**Searching crystals that contain arsenic for a target band gap**

Goal: find among 10 crystals that contain arsenic one with a band gap of 2.730 eV within 0.050 eV. Candidates are calculated one after another using PBE in Quantum ESPRESSO. Structures come from an earlier relaxation with PBEsol. Each candidate's mean atomic mass is known in advance:

```
candidate    structure  mean atomic mass (u)
In4SbAs3         P-43m                100.73
Mn2Cu2SbAs        P4mm                 72.27
In4AsN3           Pmm2                 72.03
KZnAs         P6_3/mmc                 59.80
B6As              R-3m                 19.97
GaBAs2           P-4m2                 57.59
Ga2AsP             R3m                 61.34
CuAs2O4       P4_2/mbc                 39.63
TaNb3Bi2As2       Pmm2                128.43
Ga3AsP2           P3m1                 57.67
```

Among crystals that contain arsenic, a higher mean atomic mass mostly goes with a smaller band gap. This is known from earlier results. The search uses it to pick candidates.

Candidate 1 is GaBAs2. The calculated band gap is 0.402 eV. The value is too low, so the search moves to a lower mean atomic mass. B6As has 19.97 u, and its result is 2.726 eV. B6As meets the target with 2.726 eV. The search took two runs.